We looked for the shear strain between [110] and [001] that brings the mean nearest-neighbour distance of BaSrTi2O6 (Fm-3m) to 2.121 Å (tolerance 0.001 Å), calculating with PET-OMAD-S in UPET. The settings open to us are limited to 0, +1.5, +3 and +4.5 %.

The first run, at +3 %, gives 2.124 Å.

That is too high, and one run does not show which way to go, so we tried +4.5 % next, which gives 2.121 Å. Close enough to 2.121 Å, so the search is complete.